We ask at which biaxial strain in the (001) plane the density of BaTaO3 (cubic perovskite) reaches 8.79 g/cm³ within 0.02 g/cm³, and answer this with PET-OMat-S calculations in UPET. We compute this quantity only at -3, -2, -1 and 0 %.

A first calculation at 0 % gives 8.65 g/cm³. With the current value too low, we turn to −1 %, because stretching a crystal usually lowers its density. This run yields 8.78 g/cm³. With this value inside the tolerance around the target of 8.79 g/cm³, the search concludes.